We search 9 crystals of four elements for one with a formation energy of -2.66 eV/atom, within 0.10 eV/atom, computing candidates one by one with PBEsol in GPAW 26.7.0.

The table below lists the mean atomic mass of each candidate, which is already known.

| candidate | structure | mean atomic mass (u) |
|---|---|---|
| Al6Sb3As2P | Cm | 59.0 |
| MgZnAu2Pt8 | Cm | 170.4 |
| TaMnSi2Pb2 | C2/m | 117.7 |
| LiCu4Bi2P | P4/mmm | 88.8 |
| MgCo4NiO8 | F-43m | 31.9 |
| Hf2WMoSi4 | Pmm2 | 93.6 |
| Zn2Al2Pd5Pt7 | I-42m | 130.1 |
| LaLuTa2O8 | P2 | 67.0 |
| Cs4Si2AsP3 | Cm | 75.6 |

Guiding the search is a trend seen earlier in crystals of four elements, whose members with a higher mean atomic mass mostly show a higher formation energy.

We start with LaLuTa2O8, which gives -3.25 eV/atom. The value lies below the target. Next is LiCu4Bi2P, whose mean atomic mass of 88.8 u is higher, and it gives 0.03 eV/atom. A straight line through the last two results puts the target at a mean atomic mass of about 70.9 u. Of the candidates left, Cs4Si2AsP3 comes nearest with 75.6 u, and it gives -0.51 eV/atom. Of all the crystals tried in three runs, LaLuTa2O8 came closest, at -3.25 eV/atom. The results and the rule guiding the search point to a mean atomic mass between 67.0 u and 75.6 u for the wanted crystal, yet no untried candidate lies in that window, so the search stops without a match.